The aim is to find which of 9 crystals that contain magnesium has a formation energy of -1.4082 eV/atom, within 0.0900 eV/atom. The formation energy is calculated with MACE-MPA-0 in MACE 0.3.16, one candidate at a time. Previous calculations supply the mean nearest-neighbour distance of all candidates, as shown in the table below.

| candidate | mean nearest-neighbour distance (Å) |
|---|---|
| Mg3SeS2 (Cm) | 2.491 |
| MgNb2 (P6_3/mmc) | 2.767 |
| Mg2Zn3CdO6 (Pmmm) | 2.141 |
| La2MgGeO6 (R-3) | 2.037 |
| MgCuS2 (C2/m) | 2.396 |
| Mg2ZrHfO6 (P4/mmm) | 2.168 |
| MgCuO2 (R3m) | 1.967 |
| MgAl2O4 (R3m) | 1.880 |
| Mg4Se3O (R3m) | 2.384 |

Earlier results for crystals that contain magnesium show that those with a larger mean nearest-neighbour distance mostly have a higher formation energy. This trend guides the choice of the next candidate. For MgCuO2, the first candidate, the result is -1.6317 eV/atom. Since the last result is too low, La2MgGeO6 is chosen next for its larger mean nearest-neighbour distance of 2.037 Å. The calculation gives -2.9992 eV/atom. Against the rule of thumb, La2MgGeO6 gave a value further from the target. The mean nearest-neighbour distance alone does not decide the outcome, and the search goes on. To raise the value toward the target, we move to a larger mean nearest-neighbour distance with MgCuS2, whose mean nearest-neighbour distance is 2.396 Å. Its result is -0.6856 eV/atom. A straight line through the last two results puts the target at a mean nearest-neighbour distance of about 2.284 Å. Of the candidates left, Mg4Se3O (2.384 Å) comes nearest, and it gave -1.4127 eV/atom. This crystal is therefore the one that was looked for, and the search ends here.